## Strain along [1-100] under uniaxial stress needed for a target uniaxial stress in SnS2 (R-3m)

Search over strain along [1-100] under uniaxial stress for SnS2 (R-3m). Goal: uniaxial stress = 1.215 GPa within 0.300 GPa. Runs: rev-vdW-DF2, VASP 6.6.1. Runs are available only at -2.4, -1.2, +1.2 and +2.4 %.

Start at -1.2 %. Result: -1.322 GPa.

+2.4 % was chosen next because more stretching needs more tensile stress and the value so far is too low. It gives 2.482 GPa.

A line through the last two results gives about +1.2 %. Nearest setting is +1.2 %, result 1.277 GPa.

The result is close enough to 1.215 GPa. Search ends.